Setting the share of N replaced by C to reach a chosen bulk modulus in TiN (rock salt)

This section looks at the bulk modulus of TiN (rock salt). We look for the share of N replaced by C where it equals 276.58 GPa, within 2.00 GPa. All runs use r2SCAN+rVV10 in the unnamed code. Only the following settings are possible for the runs: 0, 25, 50, 75 and 100 %.

We start at 0 %. The result is 301.88 GPa. The search started at one end of the range, and the result was too high. That leaves only the settings on one side. I chose 50 % for the next run. The result was 286.04 GPa. From the last two runs, a straight line puts the target near 80 %. We use 75 %, which is nearest. This gives 277.75 GPa. So the target of 276.58 GPa is met within the tolerance. It took three runs.

Here are all the runs, from first to last.

| share replaced (%) | bulk modulus (GPa) |
|---|---|
| 0 | 301.88 |
| 50 | 286.04 |
| 75 | 277.75 |